## Searching point defects in crystals that contain copper for a target defect formation energy

The aim is a defect formation energy of 6.482 eV, within 0.300 eV, among 14 point defects in crystals that contain copper. Each candidate gets its own PBEsol calculation in VASP 6.6.1.

Outward shifts of the neighbours for each candidate, from earlier calculations:

```
candidate     crystal structure                                                               defect  mean outward shift of neighbours (Å)
CuRhO2                     R-3m  O vacancy, +3% biaxial strain in the (0001) plane, cell of 27 atoms                                 -0.20
Mg3CdCu8                  P-4m2         Cu-on-Mg antisite (next to 12 Cu and 4 Mg), cell of 24 atoms                                 -0.04
Ba2LaTlCu2O7               Pmm2                                         Cu vacancy, cell of 25 atoms                                  0.13
TiCoCuO4                   Imma                                         Ti vacancy, cell of 27 atoms                                  0.15
AlCuO2                 P6_3/mmc                                  Cu-on-Al antisite, cell of 32 atoms                                  0.08
LaCuSO                   P4/nmm  La vacancy, +1% biaxial strain in the (001) plane, cell of 31 atoms                                  0.22
InCuO2                     R-3m                                  Cu-on-In antisite, cell of 28 atoms                                 -0.08
Mg3Cu2As2Te              P4/mmm                           Mg vacancy (6-fold site), cell of 31 atoms                                  0.01
Al8Cu2PtRu                 C222    Al vacancy (next to 11 Al, 2 Cu, 1 Pt and 1 Ru), cell of 35 atoms                                 -0.02
AlCuIr                     Pmmm                                         Ir vacancy, cell of 23 atoms                                 -0.05
SrCuSb                 P6_3/mmc                                         Cu vacancy, cell of 23 atoms                                 -0.02
In4CuAg                    I422                                         Ag vacancy, cell of 23 atoms                                 -0.10
ScAlCu2O4                  P2/m                                         Al vacancy, cell of 31 atoms                                  0.33
SrCu2Sb2                 P4/nmm                    Cu-on-Sb antisite (4-fold site), cell of 30 atoms                                 -0.05
```

Earlier results for point defects in crystals that contain copper show that those with a larger outward shift of the neighbours mostly have a higher defect formation energy. This guides the choice among the candidates.

1. First candidate: the Cu-on-In antisite in InCuO2, with a defect formation energy of 2.961 eV.
2. Too low. Next is the Cu-on-Al antisite in AlCuO2, which has a larger outward shift of the neighbours (0.08 Å), giving 6.530 eV.

This is the crystal we were looking for, so the search stops here.